### Finding a crystal with a chosen minimum direct gap among crystals of three elements

Which of 12 crystals of three elements has a minimum direct gap of 1.26 eV, within 0.10 eV? I calculate the minimum direct gap candidate by candidate with rev-vdW-DF2 in VASP. For every candidate I already have the mean atomic mass:

\begin{tabular}{lr}
\hline
candidate & mean atomic mass (u) \\
\hline
WSeS (Pm) & 98.3 \\
InBiS2 (P3m1) & 97.0 \\
PbBi4Te7 (P-3m1) & 161.4 \\
Sn2PF (Pmn2\_1) & 71.8 \\
Al4Se3S (Cm) & 47.1 \\
PtSnS4 (P-3m1) & 73.7 \\
AlB7N8 (Pmm2) & 13.4 \\
ZnHgS2 (P-3m1) & 82.5 \\
AlB2N3 (Amm2) & 15.1 \\
MgGeO3 (Pnma) & 29.0 \\
W2Te3S (Cm) & 130.4 \\
ZrWO5 (Pmc2\_1) & 50.7 \\
\hline
\end{tabular}

In earlier results for crystals of three elements, the ones with a higher mean atomic mass have mostly shown a smaller minimum direct gap. This guides which candidate I try next.

The first candidate is W2Te3S, which gives 1.00 eV. With the result below the target, I go to a lower mean atomic mass and calculate InBiS2 (97.0 u). It gives 1.66 eV. Too high. The next candidate has a higher mean atomic mass: WSeS (98.3 u). The result is 1.19 eV. The result is close enough to 1.26 eV, so this crystal is my answer.